Finding the biaxial strain in the (010) plane that gives Mg3Cd4HgSe8 (Pm) the wanted volume per atom

The aim here is to find the biaxial strain in the (010) plane at which the volume per atom of Mg3Cd4HgSe8 (Pm) reaches 26.71 Å³, within 0.05 Å³. The calculations use LDA in VASP 6.6.1. The settings available for the runs were -2, -1, 0, +1 and +2 %, and no others.

We start at +1 %, which gives 26.94 Å³. The value so far is too high. Since stretching a crystal usually gives it more volume, the next setting should lie on the side that corrects this, so we try -1 %, which gives 26.48 Å³. Drawing a straight line through the last two results, we expect the target at about 0.0 %. The nearest setting we can use is 0 %. It gives 26.71 Å³. That is close enough to the target of 26.71 Å³, and the search stops after three runs.